The question is which of 9 crystals that contain cadmium has a band gap of 2.345 eV, within 0.050 eV. I calculated the band gap with HSE06@PBE in GPAW, one candidate at a time. For the geometries, I used structures that had already been relaxed with r2SCAN, a different method. The mean atomic mass is already known for every candidate:

```
candidate,structure,mean atomic mass (u)
MgCd2HgS4,P3m1,72
Cd3Te2Se,P3m1,112
Mg2CdWO6,Imm2,44
Mg2ZnCdTe4,Cm,92
BaCdAsF,P4/nmm,86
CdHgS2,Pmn2_1,94
MgCd3O4,Cmc2_1,53
Zn2Cd3HgSe6,Cm,95
Ga2CdS4,spinel,54
```

For crystals that contain cadmium, earlier results suggest that those with a higher mean atomic mass mostly have a smaller band gap. That helps narrow down which candidate to try.

The first calculation is for Mg2CdWO6. It gives 3.437 eV.

Too high. Moving to a higher mean atomic mass, the next candidate is MgCd2HgS4 (72 u), which gives 1.694 eV.

From the last two results, a linear estimate gives a mean atomic mass of about 62 u. Of the remaining crystals, Ga2CdS4 is nearest with 54 u. Its result is 2.336 eV.

This crystal fits 2.345 eV, which means the search is over after three runs.